The candidates are 11 crystals that contain gallium. The goal is a minimum direct gap of 2.8 eV, within 0.1 eV. We calculate the minimum direct gap of one candidate after another, with PBEsol in VASP. The mean atomic mass of each candidate is already known:

<table>
<tr><th>candidate</th><th>structure</th><th>mean atomic mass (u)</th></tr>
<tr><td>Ga2InN3</td><td>P-3m1</td><td>49</td></tr>
<tr><td>GaInCu2S4</td><td>I-42m</td><td>55</td></tr>
<tr><td>BaZrGa2O6</td><td>P4/mmm</td><td>46</td></tr>
<tr><td>GaInBP3</td><td>Imm2</td><td>48</td></tr>
<tr><td>Al2Ga4SbP5</td><td>Pm</td><td>51</td></tr>
<tr><td>Al7GaN8</td><td>P4/mmm</td><td>23</td></tr>
<tr><td>Al3Ga2In3N8</td><td>P3m1</td><td>42</td></tr>
<tr><td>GaIn4BN6</td><td>P3</td><td>52</td></tr>
<tr><td>Al5GaSb6</td><td>P-4m2</td><td>78</td></tr>
<tr><td>MgZn2GaInO6</td><td>Pm</td><td>40</td></tr>
<tr><td>K3GaO3</td><td>C2/m</td><td>34</td></tr>
</table>

Among crystals that contain gallium, earlier results link mean atomic mass and minimum direct gap. A higher mean atomic mass mostly means a smaller minimum direct gap. We pick candidates on that basis.

MgZn2GaInO6 is calculated first. Its minimum direct gap is 0.9 eV.

The result is below the target. We pick a crystal with a lower mean atomic mass. This is Al7GaN8, at 23 u. It gives 3.3 eV.

That is too high. So a crystal with a higher mean atomic mass is next: K3GaO3, with 34 u. It gives 2.8 eV.

This is the crystal we were looking for.